Matching a wanted mean nearest-neighbour distance within crystals that contain yttrium

The goal is a crystal with a mean nearest-neighbour distance of 2.9278 Å. A deviation of up to 0.0400 Å is accepted. There are 12 crystals that contain yttrium to choose from. We calculate them one by one with MACE-MPA-0 in MACE. The known mean atomic mass of the candidates is as follows.

| candidate | mean atomic mass (u) |
|---|---|
| Y2InPb5 (I4/mmm) | 166.08 |
| Y2PCl3 (P4/mmm) | 52.52 |
| YPtBi (half-Heusler) | 164.32 |
| YAl4Ga3N8 (Cm) | 32.38 |
| LaYCl6 (P-3) | 55.06 |
| Y2CuAgO4 (P-6m2) | 51.65 |
| YCoCu (Imma) | 70.46 |
| LuYAl2O6 (Fm-3m) | 41.38 |
| Y2Fe2Ni6CuPt (P-6m2) | 75.02 |
| YAl5N6 (C2/m) | 25.65 |
| LaYAl2O6 (P-3m1) | 37.78 |
| LuYSi2O7 (C2) | 39.28 |

In earlier results for crystals that contain yttrium, the mean atomic mass and the mean nearest-neighbour distance mostly rise together. A higher mean atomic mass thus points to a larger mean nearest-neighbour distance. This guides the choice.

We start with Y2PCl3. The calculated mean nearest-neighbour distance is 2.7093 Å. Since the result is too low, Y2Fe2Ni6CuPt comes next. Its mean atomic mass of 75.02 u is higher. The calculation gives 2.5127 Å. Y2Fe2Ni6CuPt does not follow the rule of thumb. Its result is further from the target. Other factors besides the mean atomic mass must matter. We go on. Since the result is too low, YPtBi comes next. Its mean atomic mass of 164.32 u is higher. The calculation gives 2.9175 Å. This is the crystal that was sought.